Among 13 crystals that contain arsenic, we want one with a Debye temperature of 415 K, accepting a deviation of up to 9 K. The candidates are run one by one with SevenNet-l3i5 in SevenNet 0.13.0.

The following table lists the mean atomic mass of each candidate, known before the search.

| candidate | mean atomic mass (u) |
|---|---|
| Al3BAs2P2 (Pmm2) | 37.94 |
| Al8As7P (P3m1) | 48.21 |
| Al8AsP7 (P3m1) | 31.72 |
| GaAs (zinc blende) | 72.32 |
| Al5Sb2As2P (Imm2) | 55.92 |
| BaTaAsO2 (P4/mmm) | 85.04 |
| In3SbAsP (Pmm2) | 95.35 |
| In4AsP3 (P-43m) | 78.39 |
| Ga4In2Sb3As2P (Pm) | 87.89 |
| Cd2Si2SbAs3 (C2) | 78.44 |
| Al2AsP (R3m) | 39.96 |
| In2SbAs (P3m1) | 106.58 |
| In4As3P (Amm2) | 89.38 |

For crystals that contain arsenic, previous results suggest that the mean atomic mass and the Debye temperature tend to move in opposite directions: a higher mean atomic mass mostly means a lower Debye temperature. The search makes use of this.

The search begins with Al8AsP7, with a Debye temperature of 479 K.

The result is above the target, which points to a crystal with a higher mean atomic mass. Next is Al8As7P (48.21 u), giving 354 K.

A linear estimate from the two most recent results gives a mean atomic mass of about 40.16 u. The nearest remaining crystal is Al2AsP, with 39.96 u, and it gives 411 K.

This crystal meets the target within the tolerance, so no further candidates were needed after three runs.